The question addressed here is which biaxial strain in the (001) plane gives TiGeO4 (I-4m2) a volume per atom of 11.47 Å³, to within 0.02 Å³. Runs are carried out with rev-vdW-DF2 in CP2K. The set of permitted settings is limited to -2.4, -1.2, 0, +1.2 and +2.4 %, and any run must use one of these.

Starting at 0 % yields 11.35 Å³. It is known that stretching a crystal usually gives it more volume. With the present value too low, the search therefore moves to +1.2 %, which returns 11.46 Å³. The result is within tolerance, which concludes the search.